Among 11 crystals of two elements, the question is which has a mean nearest-neighbour distance of 1.6475 Å, within 0.0300 Å. To answer it, candidates are calculated in turn with revPBE in SIESTA. For all candidates the mean atomic mass is known beforehand. The table below gives it.

```
candidate    structure  mean atomic mass (u)
YCu          CsCl type                 76.23
BaAl4           I4/mmm                 49.05
SiO2            P3_121                 20.03
InMo         CsCl type                105.38
Hf2Au           I4/mmm                184.65
BeTe       zinc blende                 68.31
LaP          rock salt                 84.94
LiHg         CsCl type                103.77
SiSn              Imm2                 73.40
ZrN          rock salt                 52.62
LaN          rock salt                 76.46
```

For crystals of two elements, previous results suggest a simple guide: where the mean atomic mass is higher, the mean nearest-neighbour distance is mostly larger as well. The candidates are picked with this in mind.

The first calculation, for SiSn, gives a mean nearest-neighbour distance of 2.5808 Å.

The value is too high. A lower mean atomic mass should help, so SiO2 (20.03 u) is next. Its result is 1.6403 Å.

That is within the tolerance of the target, and this crystal is the one we wanted.